I looked among 11 crystals that contain cadmium for a minimum direct gap of 0.88 eV, within 0.10 eV. The minimum direct gap was calculated for one candidate after another, with HSE06@PBE in GPAW 26.7.0. Before the calculations, the crystal structures had been relaxed with PBE.

Below, each candidate is listed with its known mean atomic mass.

| candidate | mean atomic mass (u) |
|---|---|
| Cd2B2O5 (P-1) | 36 |
| Zn3CdS4 (Amm2) | 55 |
| Al4CdSnO8 (F-43m) | 33 |
| K6CdCl8 (Fm-3m) | 42 |
| ZnCdTeSe (Pm) | 96 |
| MgZn2CdTe4 (Pmm2) | 97 |
| Cd3HgTe4 (Pm) | 131 |
| MgZn2CdSe4 (P-42m) | 73 |
| Li2CdSiS4 (I-4) | 35 |
| Zn6Cd2Te2SeS5 (Cmm2) | 69 |
| CdPb5Se2S4 (C2/m) | 120 |

I relied on a trend seen in earlier results for crystals that contain cadmium: where the mean atomic mass is higher, the minimum direct gap mostly falls.

My first calculation was for Cd2B2O5. The result is 4.11 eV.

The result lies above the target, so the next candidate was CdPb5Se2S4, with a higher mean atomic mass of 120 u. Its result is 1.28 eV.

That is too high, so I turned next to a crystal with a higher mean atomic mass: Cd3HgTe4, whose mean atomic mass is 131 u. It gives 0.87 eV.

This is the crystal sought, with a value that matches 0.88 eV within the tolerance.